To find, among 13 crystals that contain germanium, the one with a band gap of 1.15 eV, within 0.20 eV, I calculated the candidates one by one using HSE06@PBE in GPAW 26.7.0. For the structures, I took the ones previously relaxed with r2SCAN. For every candidate the mean atomic mass was already available, as the table below shows.

```
candidate,structure,mean atomic mass (u)
HfSi3Ge2N8,Pm,37.1
CsGeIBr2,Amm2,98.4
SiGeO4,Fmmm,27.5
SiGeSn2O8,P1,38.8
SiGe2SnO8,Cmmm,35.0
LiAgGeS3,P2_1,47.3
SiGe,P6_3mc,50.4
SiGeSnO6,P2,35.0
MgSiGeSnN4,Cm,37.5
SiGe2,C2/m,57.8
ZrHfSiGeO8,P2,41.5
MgGeP2,Pna2_1,39.7
Ge3PbTe4,Cm,116.9
```

Earlier results for crystals that contain germanium show that those with a higher mean atomic mass mostly have a smaller band gap, and I used this to guide the choice. I started with ZrHfSiGeO8, whose band gap came out at 6.31 eV. Since the result was above the target, I moved to Ge3PbTe4, with a higher mean atomic mass of 116.9 u, and got 0.93 eV. That is too low, so next I took a crystal with a lower mean atomic mass: CsGeIBr2, whose mean atomic mass is 98.4 u. It gave 1.31 eV. This is therefore the crystal the search was meant to find, reached after three runs.